# Finding the share of N replaced by P that gives BN (P6_3/mmc) a chosen lattice parameter c

Below, the share of N replaced by P is varied for BN (P6_3/mmc) until its lattice parameter c lies within 0.07 Å of 7.92 Å. The calculations were done in VASP 6.6.1 with r2SCAN+rVV10. Results can be looked up for the settings 0, 66.7, 83.3 and 100 %, but not for any intermediate setting.

We start at 83.3 %, which gives 7.69 Å. This value is too low. With only one run we cannot tell in which direction to move, so we try 0 % next and get 6.46 Å.

A straight line through the two latest points meets the target at roughly 99 %, so the next run is at the nearest available setting, 100 %. It yields 7.90 Å. This meets the target within the tolerance. In total the search took three runs.